### A target change in volume per atom among point defects in crystals that contain molybdenum

The aim is to find, among 11 point defects in crystals that contain molybdenum, one with a change in volume per atom of 2.1 %, within 0.2 %. Candidates are calculated one after another with r2SCAN+D3(BJ) in the unnamed plane-wave code.

For each candidate, the distance to the site's neighbours is already known from previous calculations. The table lists these values.

```
candidate,crystal structure,defect,mean distance to neighbours (Å)
NbMoSeS3,P3m1,"P-doped, cell of 24 atoms",2.4229
MoSe2,P6_3/mmc,"Zr-doped, cell of 24 atoms",2.6187
Ba2ZnMoO6,Fm-3m,"N-doped, cell of 40 atoms",1.9160
TiMo3Te2Se6,Imm2,"P-doped, cell of 24 atoms",2.3611
W2Mo3Se7S3,Cm,"P-doped, cell of 30 atoms",2.4111
ZrMo3Te8,Pm,"Br-doped, cell of 24 atoms",2.8097
NbWMo2S8,Pm,"As-doped, cell of 36 atoms",2.5305
Ga2Mo2C,P6_3/mmc,25% V,2.0161
MoSeS,P-6m2,"Cl-doped, cell of 24 atoms",2.4853
WMoSeS3,P3m1,"Bi-doped, cell of 24 atoms",2.6240
NbW2MoS8,Pmm2,"As-doped, cell of 48 atoms",2.5348
```

The search relies on a trend seen in earlier results for point defects in crystals that contain molybdenum. Those with a larger distance to the site's neighbours mostly have a larger change in volume per atom.

First comes P-doped TiMo3Te2Se6, with a change in volume per atom of -0.1 %. The value lies below the target, so the next candidate needs a larger distance to the site's neighbours. Bi-doped WMoSeS3, with 2.6240 Å, gives 5.5 %. A straight line through the last two results reaches the target at a distance to the site's neighbours near 2.4644 Å. Next is Cl-doped MoSeS, closest at 2.4853 Å, which gives -1.3 %. By a linear estimate from the last two results, the target lies near a distance to the site's neighbours of 2.5547 Å. The closest candidate left is As-doped NbW2MoS8 (2.5348 Å). It gives 0.2 %. That is too low, so the next candidate has a larger distance to the site's neighbours: Zr-doped MoSe2, with 2.6187 Å. It gives 2.0 %. This crystal is the one that was looked for, and the search ends after five runs.